**Search among crystals of space group R3m for a target band gap**

Goal: find among 8 crystals of space group R3m a crystal whose band gap is 1.04 eV, within 0.05 eV. Each candidate was calculated separately with PBE0@PBE in GPAW. The structures used here had been relaxed beforehand with r2SCAN+D3(BJ).

Each candidate's mean atomic mass was available before the search:

```json
[
  {"candidate": "GaInSe2", "mean atomic mass (u)": 86},
  {"candidate": "GaInSeS", "mean atomic mass (u)": 74},
  {"candidate": "In2TeSe", "mean atomic mass (u)": 109},
  {"candidate": "CdSnS2", "mean atomic mass (u)": 74},
  {"candidate": "Ga2SeS", "mean atomic mass (u)": 63},
  {"candidate": "W3MoS8", "mean atomic mass (u)": 75},
  {"candidate": "GaSe", "mean atomic mass (u)": 74},
  {"candidate": "InSbTe2Se", "mean atomic mass (u)": 114}
]
```

Earlier results for crystals of space group R3m showed that those with a higher mean atomic mass mostly have a smaller band gap. This guided the choice of candidates.

For InSbTe2Se, the first candidate, the result was 0.91 eV. This was too low, so a crystal with a lower mean atomic mass came next: In2TeSe, whose mean atomic mass is 109 u. It gave 1.04 eV. That matched the target of 1.04 eV, and no further crystals were checked.